Target: a minimum direct gap of 2.333 eV, within 0.100 eV, among 16 crystals that contain aluminium. Candidates are computed in turn with rVV10 in VASP. Relaxation of the structures was done earlier with PBEsol, not with the method used here. Already known for all candidates is the mean atomic mass:

```
candidate   structure  mean atomic mass (u)
Sc3AlN4          R-3m                  27.2
AlGaIn2N4         I-4                  47.8
AlGa2N3          Imm2                  34.7
Al4GaAs5          R3m                  55.2
Al4GaSb5          R3m                  78.6
Al4GaP5           R3m                  33.3
AlCuO2           R-3m                  30.6
AlGaIn2P4         I-4                  56.3
AlGaInN3         P2_1                  42.3
AlGaIn2As4        I-4                  78.3
Al2GaBN4        I-42m                  23.8
Al2O3             R3m                  20.4
AlGa2N3         I-4m2                  34.7
Sc5AlN6          P2/m                  28.0
YAlInN3          P3m1                  45.5
AlGaIn4P6          Cm                  61.8
```

Among crystals that contain aluminium, those whose mean atomic mass is higher have mostly shown a smaller minimum direct gap in earlier results. The search uses this as a guide.

Al2GaBN4 comes first. Its minimum direct gap is 3.224 eV. To come down, the next choice is AlGaInN3, whose mean atomic mass of 42.3 u is higher. It gives 1.673 eV. To go up, the next choice is AlCuO2, whose mean atomic mass of 30.6 u is lower. It gives 2.641 eV. This is too high. The next candidate should have a higher mean atomic mass. AlGa2N3 (Imm2), at 34.7 u, gives 2.421 eV. With this result the search has found its crystal, after four runs.